Setting the density of ZnTe (zinc blende) through the share of Zn replaced by Hg

For ZnTe (zinc blende), the share of Zn replaced by Hg is sought at which the density equals 7.4 g/cm³ within a tolerance of 0.1 g/cm³. The calculations use PBEsol in VASP. At settings other than 0, 25, 50, 75 and 100 %, no runs could be done.

At 50 %, the first calculation yields 7.0 g/cm³. This value is too low. Since a single run does not indicate in which direction to proceed, a second run is made at 0 %. It gives 5.7 g/cm³. By a linear estimate based on the last two runs, the target lies at about 65 %. The next run is therefore at 75 %, with the result 7.4 g/cm³. This result is close enough to the target of 7.4 g/cm³, so the search stops here, after three runs in total.